At which strain along [110] under uniaxial stress does the volume per atom of Hf4Zn3SnO12 (Im-3) reach 12.231 Å³, within 0.005 Å³? Calculations with PET-OMat-S in UPET can answer this. Runs were possible at a fixed set of settings only. These were 0, +0.8, +1.6 and +2.4 %.

A first calculation at 0 % gives 12.195 Å³. The current value is too low. Here the physics helps, since stretching a crystal usually gives it more volume. The next setting is therefore +1.6 %. It gives 12.264 Å³. A linear estimate from the last two results points to about +0.83 %. We run the closest setting, +0.8 %, and get 12.229 Å³. The value is within the tolerance. No further runs are needed.